Which strain along [001] under uniaxial stress gives Zr2Ti3N5 (C2/m) a volume per atom of 10.37 Å³, within 0.01 Å³? We answer this with PET-OMAD-S calculations in UPET 0.3.1. The answer has to come from a fixed set of settings, because runs are possible only at 0, +1, +2 and +3 %.

Our first setting is 0 %. It gives 10.32 Å³. The last value is too low, and stretching a crystal usually gives it more volume. So we step to +1 %, where the calculation returns 10.36 Å³. The result matches 10.37 Å³ within the tolerance, which ends the search.